The question here is which of 10 crystals that contain tantalum has an elastic constant C11 of 410 GPa, within 10 GPa. The elastic constant C11 is calculated for one candidate at a time with PET-MAD-S 1.6 in UPET 0.3.1.

For each candidate, the formation energy is known from previous calculations. The values are as follows.

```
candidate           formation energy (eV/atom)
TaNb2C3 (P-3m1)                        -0.7096
Ta2Nb2MoC5 (R-3m)                      -0.5550
Ti2TaAl10W3 (P4mm)                     -0.2135
LiTa2SbN4 (I-4m2)                      -0.5049
TaWSiC (P3m1)                          -0.2654
HfTa3C4 (P4/mmm)                       -0.8323
TaAl5 (P-3m1)                          -0.0394
Ta3Nb (P4/mmm)                         -0.0030
HfTaC2 (P4/mmm)                        -0.9327
Ta2NbC3 (P-3m1)                        -0.7239
```

In earlier results for crystals that contain tantalum, crystals whose formation energy is higher mostly have an elastic constant C11 that is lower, which serves as a guide for the selection. For TaAl5, the first crystal calculated, the elastic constant C11 is 176 GPa. This is too low, so the next candidate should have a lower formation energy. The choice is TaNb2C3, whose formation energy is -0.7096 eV/atom, and it gives 403 GPa. With this value the crystal meets the requirement, and no further candidates need to be calculated.